Which of 14 films that contain gallium has a band gap of 1.097 eV, within 0.060 eV? To find out, we calculate the band gap of one candidate after another with PBEsol in VASP.

Previous calculations have established the mean nearest-neighbour distance of each candidate. These values are collected here.

| candidate | crystal structure | film | mean nearest-neighbour distance (Å) |
|---|---|---|---|
| AlGaCu2O4(001) | Pnnm | 7.3 Å | 1.842 |
| GaAgSe2(110) | I-42d | 8.4 Å | 2.422 |
| GaP(110) | zinc blende | 7.7 Å | 2.330 |
| Ti3Al2Ga(100) | C2/m | 12.6 Å | 2.747 |
| Al2Ga2InAs5(11-20) | R3m | 4.1 Å | 2.421 |
| GaBSb2(11-20) | P3m1 | 4.0 Å | 2.296 |
| Al2GaSb3(010) | Imm2 | 13.0 Å | 2.659 |
| Sc3Ga2N5(100) | C2/m | 18.0 Å | 2.088 |
| Al2GaInP4(010) | Cm | 9.8 Å | 2.364 |
| Sc2TiNbGa4(110) | – | 8 Å, Ti at the surface | 2.794 |
| AlGa2As2P(100) | I-4m2 | 7.9 Å | 2.389 |
| Ga5Sb4As(010) | Cm | 8.5 Å | 2.561 |
| AlGaPN(11-20) | P3m1 | 8.6 Å | 1.998 |
| Al4GaSb3P2(11-20) | R3m | 6.2 Å | 2.500 |

Among films that contain gallium, a larger mean nearest-neighbour distance has mostly gone together with a smaller band gap in earlier results. The search uses this as a guide.

We start with AlGa2As2P(100), which gives 0.998 eV. The result lies below the target. We therefore move to a smaller mean nearest-neighbour distance and calculate GaP(110) (2.330 Å), which yields 1.111 eV. It matches the target of 1.097 eV within the tolerance, and the search stops after two runs.